**Search among crystals that contain indium for a target Debye temperature**

Among 14 crystals that contain indium, one with a Debye temperature of 314.9 K within 20.0 K is searched for. Each candidate is calculated in turn with r2SCAN+D3(BJ) using the unnamed plane-wave code. For each candidate, the known mean atomic mass is given in the following table.

| candidate | mean atomic mass (u) |
|---|---|
| Sc3Ga2InN6 (R3) | 39.4 |
| InAs (zinc blende) | 94.9 |
| In4AsP3 (Cm) | 78.4 |
| AlGaInN3 (Cc) | 42.3 |
| Sc3GaIn2N6 (R3) | 43.2 |
| Al2Ga3InN6 (C2/m) | 38.5 |
| GaInCu2O4 (P-3m1) | 47.0 |
| Al3Ga2InAs6 (P31m) | 65.4 |
| AlInSbAs (P3m1) | 84.6 |
| InSb (zinc blende) | 118.3 |
| InP (zinc blende) | 72.9 |
| ScInCu2O4 (P-3m1) | 43.9 |
| In6Sb2As3P (P31m) | 99.0 |
| Sc3In2N5 (I4/mmm) | 43.5 |

Earlier results for crystals that contain indium show that those with a higher mean atomic mass mostly have a lower Debye temperature. This is used to guide the choice of candidates.

First, InAs is calculated. Its Debye temperature is 248.7 K.

This is too low, so a crystal with a lower mean atomic mass is taken next: AlInSbAs, with 84.6 u. It gives 267.6 K.

The linear estimate based on the last two results is a mean atomic mass of 58.8 u. Al3Ga2InAs6, with 65.4 u, is the closest candidate left, and 347.8 K is obtained.

A straight line through the last two results puts the target at a mean atomic mass of about 73.3 u. InP comes nearest among those left (72.9 u) and gives 303.6 K.

With four runs made in total, this crystal is identified as the one sought.